We want the thickness of a film with (11-20) faces at which AlGaBi2 (P3m1) has an ionisation energy of 4.441 eV, give or take 0.020 eV. I used PBE+D3 in CP2K 2026.2 to find it. The geometries come from an earlier relaxation with PBEsol. That is not the method behind the values here. At the moment the only settings I can compute are 4.5, 6.7, 8.9 and 11.2 Å.

The first run, at 6.7 Å, gives 4.483 eV. The value is above the target. With a single run the direction is unclear, so I tried 11.2 Å. That gives 4.350 eV. The results at 6.7 Å and 11.2 Å bracket the target. The next run was at 8.9 Å, in between, and gives 4.428 eV. This one is within the tolerance. The search is finished.

Below are all the runs I just described, in the order they were made.

```
thickness (Å),ionisation energy (eV)
6.7,4.483
11.2,4.350
8.9,4.428
```